Which of 12 crystals that contain zinc reaches a minimum direct gap of 1.159 eV, within 0.070 eV? We answer this with optPBE-vdW in VASP, calculating one candidate at a time. The table below shows the formation energy of each candidate, as found in earlier calculations.

| candidate | structure | formation energy (eV/atom) |
|---|---|---|
| Zn2AlAuTe4 | I-42m | -0.382 |
| ZnCuAgSiSe4 | I-4 | -0.357 |
| NaZn2AlTe4 | I-42m | -0.560 |
| Zn2SiSnAs4 | I-4 | -0.176 |
| ZnInPTe | R3m | -0.342 |
| ZnBeTe2 | P3m1 | -0.398 |
| Zn3Be2Se4S | I-4m2 | -0.797 |
| ZnAlPSe | R3m | -0.713 |
| MgZnTe2 | P3m1 | -0.685 |
| Zn2GaPN4 | I-4 | -0.496 |
| ZnCdTe2 | P3m1 | -0.428 |
| Zn2AlAgTe4 | I-42m | -0.416 |

The search draws on a trend from earlier results: crystals that contain zinc with a higher formation energy mostly have a smaller minimum direct gap.

Zn3Be2Se4S comes first and gives a minimum direct gap of 1.823 eV. To bring the value down, the next candidate is MgZnTe2, with a higher formation energy of -0.685 eV/atom. It gives 1.185 eV. After two runs, MgZnTe2 reaches 1.185 eV, within the tolerance.